Calculations with PET-OMat-S in UPET are used to find, among 12 crystals of space group I-4m2, one with a Debye temperature of 369 K within 10 K. Each calculation treats a single candidate.

The following table lists the candidates together with the mean atomic mass of each, already known.

| candidate | mean atomic mass (u) |
|---|---|
| MgZn2SeS2 | 49.69 |
| LiLaSb2O7 | 45.58 |
| AlGa2PN2 | 37.57 |
| Ga2TlP3 | 72.79 |
| Zn4CdSe3S2 | 67.50 |
| Al2TlP3 | 58.54 |
| In2TlP3 | 87.82 |
| In5SbAs4 | 99.55 |
| GaIn2SbAs2 | 95.16 |
| Si2BiSbO8 | 42.91 |
| TiNiRuSi2 | 52.76 |
| Al5As3P2 | 42.16 |

In earlier results for crystals of space group I-4m2, the mean atomic mass and the Debye temperature mostly move in opposite directions, a higher mean atomic mass corresponding to a lower Debye temperature. This trend directs the search.

Si2BiSbO8 is calculated first and gives 467 K. Since the value is too high, the search moves to a higher mean atomic mass and takes Zn4CdSe3S2 (67.50 u), which yields 270 K. A straight line through the last two results places the target at a mean atomic mass of about 55.14 u. Of the remaining candidates, TiNiRuSi2 comes nearest (52.76 u), and it gives 430 K. A straight line through the two latest results reaches the target at a mean atomic mass near 58.38 u. With 58.54 u, Al2TlP3 is the nearest remaining candidate and gives 346 K. The search ends without a match. Judging by the results so far and by the rule that guided the search, the wanted crystal should have a mean atomic mass between 52.76 u and 58.54 u, yet none of the untried candidates falls in that interval. The closest result was that of Al2TlP3, at 346 K.